For MgGeN2 (R-3m), we want the strain along [11-20] under uniaxial stress at which its volume per atom equals 9.394 Å³ within 0.006 Å³. Runs with PET-OMAD-S in UPET 0.3.1 settle this. Only the settings -1, -0.5, 0, +0.5 and +1 % were available for the calculations.

At 0 %, the first calculation gives 9.458 Å³.

The value so far is too high. Since stretching a crystal usually gives it more volume, the next setting should lie on the side that corrects this, so we try -1 %, which gives 9.396 Å³. That is close enough to the target of 9.394 Å³, and the search stops after two runs.